At which pressure the band gap of MgZnPbS3 (Imm2) reaches 0.43 eV, within 0.01 eV, is determined below by a series of PBE calculations in ABINIT 10.8.3. The available runs are restricted to the settings 0, 2, 4 and 6 GPa.

The search starts at 0 GPa, where the result is 0.70 eV.

Because the initial run was made at the extreme setting and its value was too high, the search could continue in one direction only. At 4 GPa the value is 0.51 eV.

The last two results, joined by a straight line, reach the target at roughly 5.7 GPa. At 6 GPa, the nearest available setting, the result is 0.43 eV.

The run at 6 GPa gives 0.43 eV and thus meets the target of 0.43 eV, after three runs.